This section reports on a search for the strain along [001] under uniaxial stress at which ScTa2AlO8 (P2) attains an effective electron mass of 1.732 mₑ, with a tolerance of 0.010 mₑ. All runs use PBEsol in GPAW. Only the settings 0, +1, +2 and +3 % are open to calculation in the present work.

The initial run was made at 0 % and produced 1.843 mₑ.

The first run used the setting at one end of the range, and its value came out too high. That leaves only the settings on one side, so +1 % is tried next. It gives 1.735 mₑ.

The target of 1.732 mₑ is thus reached at +1 %, where the value is 1.735 mₑ.